Which of the sheets that contain hafnium has the wanted band gap

We search 14 sheets that contain hafnium for a band gap of 0.585 eV, allowing 0.040 eV. The candidates are calculated one after another with optB88-vdW, using CP2K. For each candidate the mean nearest-neighbour distance is already known from earlier calculations:

| candidate | form | mean nearest-neighbour distance (Å) |
|---|---|---|
| ZrHfSnS6 | single layer | 2.530 |
| HfTiTe4 | single layer | 2.835 |
| HfTiSe4 | single layer | 2.611 |
| ZrHf4TiS12 | single layer | 2.512 |
| HfPtSe2S2 | single layer | 2.494 |
| Hf3Se5S | single layer | 2.624 |
| HfTaSe2S2 | single layer | 2.538 |
| ZrHfSnSe5S | single layer | 2.631 |
| HfSeS | 2 layers | 2.588 |
| ZrHfS4 | 3 layers | 2.555 |
| HfSnSe2S2 | single layer | 2.580 |
| ZrHfTe2Se2 | single layer | 2.762 |
| Hf2GeSnO6 | single layer | 2.065 |
| ZrHfSnSeS5 | single layer | 2.553 |

Earlier results for sheets that contain hafnium show that those with a larger mean nearest-neighbour distance mostly have a smaller band gap. This guides the choice.

Our first choice is HfTaSe2S2, and its band gap is 0.000 eV. This is too low, so the next candidate should have a smaller mean nearest-neighbour distance: HfPtSe2S2, with 2.494 Å. It gives 0.600 eV. No further crystals need to be checked, since this one is within the tolerance of the target.